The question addressed here is at which biaxial strain in the (0001) plane the density of CdHgSeS (R3m) reaches 6.544 g/cm³, within 0.010 g/cm³, and it is answered by PET-MAD-S 1.6 calculations in UPET. Calculations are available only at -3, -2, -1 and 0 %, so the answer can be given only in terms of these settings.

The search begins at -1 %, where the calculation yields 6.473 g/cm³.

The present value is too low. Given that stretching a crystal usually lowers its density, the appropriate step is towards -2 %, and the run at that setting returned 6.545 g/cm³. The result is thus within the tolerance, which concludes the search after two runs.